**Choosing the pressure that gives Si3Sn3P8 (P-6) a wanted change in volume per atom**

The question here is at which pressure the change in volume per atom of Si3Sn3P8 (P-6) reaches -0.950 %, within 0.100 %, and we answer it with PBEsol calculations in VASP 6.6.1. We're limited here, because the only settings available for a run are 0.5, 1, 1.5 and 2 GPa.

First we try 1 GPa. That gives -1.766 %. Too low, but one run alone doesn't show the direction, so we try 2 GPa next and get -3.427 %. The linear estimate from the last two runs is about 0.51 GPa. We take 0.5 GPa, as close as we can get, which gives -0.902 %. So 0.5 GPa is the setting we were after, with -0.902 % against a target of -0.950 %. That took three runs.